The density of BeTe (zinc blende) should come to 5.131 g/cm³, within 0.040 g/cm³. The share of Te replaced by Se that achieves this is sought with PBEsol in VASP. Runs are possible only at 0, 25, 50, 75 and 100 %.

Starting at 100 % yields 4.317 g/cm³. Run one took an extreme setting and fell short. Settings on one side are all that is left. Trying 75 % gives 4.574 g/cm³. From the last two runs, a linear estimate gives roughly 21 %. 25 % is the nearest setting on offer, and it yields 4.979 g/cm³. The last two results, joined by a straight line, point to about 6 %. At 0 %, the closest setting, the value is 5.134 g/cm³. Here the search ends, since the result is within the tolerance.